This memo tracks a search over 10 films with (11-20) faces that contain arsenic. Target electron affinity: 4.959 eV, within 0.080 eV. Runs use PBEsol in the unnamed code, one crystal at a time. Earlier calculations give the mean nearest-neighbour distance of each candidate:

| candidate | crystal structure | film | mean nearest-neighbour distance (Å) |
|---|---|---|---|
| Ga3In2As5(11-20) | R3m | 8.3 Å | 2.47 |
| SrMg2As2(11-20) | P-3m1 | 17.6 Å | 2.74 |
| Ga2InSb2As(11-20) | P3m1 | 6.5 Å | 2.59 |
| Al5SbAs3P(11-20) | R3m | 6.1 Å | 2.44 |
| Cs4CdAsP(11-20) | R3m | 12.4 Å | 3.02 |
| GaAs(11-20) | wurtzite | 6.0 Å | 2.43 |
| Sr2Au2AsP(11-20) | P-6m2 | 11.0 Å | 2.68 |
| GaIn2As3(11-20) | P3m1 | 4.2 Å | 2.50 |
| CuSiAsS(11-20) | R3m | 9.4 Å | 2.21 |
| AlGa4As5(11-20) | R3m | 6.0 Å | 2.44 |

For films with (11-20) faces that contain arsenic, earlier results show a trend: those with a larger mean nearest-neighbour distance mostly have a smaller electron affinity. The search uses this.

1. The first run is on GaAs(11-20). It gives 4.530 eV.
2. The result is below target. We move to a smaller mean nearest-neighbour distance and pick CuSiAsS(11-20) (2.21 Å). Result: 4.904 eV.

This is the crystal that was looked for. The search ends after two runs.